Screening films with (110) faces for a given work function

This section searches 9 films with (110) faces for a work function of 3.99 eV within 0.05 eV, calculating one candidate after another with PBEsol in VASP.

The table lists the mean nearest-neighbour distance of each candidate as obtained in earlier calculations.

| candidate | crystal structure | film | mean nearest-neighbour distance (Å) |
|---|---|---|---|
| Co3Pt2Si4(110) | – | 11 Å, Pt at the surface | 2.2741 |
| NbAlNi2(110) | Heusler | 6.3 Å | 2.4862 |
| V(110) | bcc | 12.6 Å | 2.4943 |
| CrB4(110) | Immm | 4.9 Å | 1.7492 |
| Al2NiRu(110) | P4/mmm | 4.2 Å | 2.4675 |
| Zn2GaNi4Si(110) | – | 8 Å, Si at the surface | 2.4128 |
| KMnFeAs2(110) | Cmme | 4.9 Å | 2.4467 |
| Fe2Co5Ni2Si(110) | P4/mmm | 5.2 Å | 2.3609 |
| InW(110) | – | 9 Å, In at the surface | 2.7075 |

In earlier results for films with (110) faces, the work function mostly falls as the mean nearest-neighbour distance rises: a larger mean nearest-neighbour distance goes with a smaller work function. The candidates are chosen accordingly. Run 1: V(110), 4.86 eV. Too high. Next: InW(110), with a larger mean nearest-neighbour distance (2.7075 Å). Result: 4.00 eV. With this result the crystal matches the target of 3.99 eV within the tolerance, and the search stops.